# Dependence of the energy above the undeformed crystal of Al (fcc) on uniaxial strain along z

At what uniaxial strain along z does the energy above the undeformed crystal of Al (fcc) equal 2.5 meV/atom to within 0.3 meV/atom? This is determined by r2SCAN calculations in the unnamed code. Calculations are available only at the following settings: +0.5, +1, +1.5, +2, +2.5 and +3 %.

The search begins at +1.5 %, where the value obtained is 1.4 meV/atom.

The setting +2.5 % is chosen next, since the value so far is too low and the energy rises as the crystal is deformed further. The calculation at +2.5 % gives 3.9 meV/atom.

The runs at +1.5 % and +2.5 % bracket the target, so +2 %, lying between them, is calculated next and gives 2.5 meV/atom.

With this result the target of 2.5 meV/atom is reached within the tolerance, and the search stops.